For HfTi3O8 (C222), the question is which share of Ti replaced by Nb gives a density of 5.96 g/cm³, within 0.05 g/cm³. Calculations with SevenNet-0, run in SevenNet, are used to answer it. Calculations are available only at the following settings: 0, 33.3, 66.7 and 100 %.

We begin at 0 %, where the calculation gives 5.03 g/cm³. Run one used an extreme setting and fell short of the target. With only one direction left to try, 66.7 % came next and gave 5.63 g/cm³. Since the last step helped but fell short, we move further, to 100 %, where the value is 5.98 g/cm³. This is close enough to 5.96 g/cm³ to stop, after three runs in total.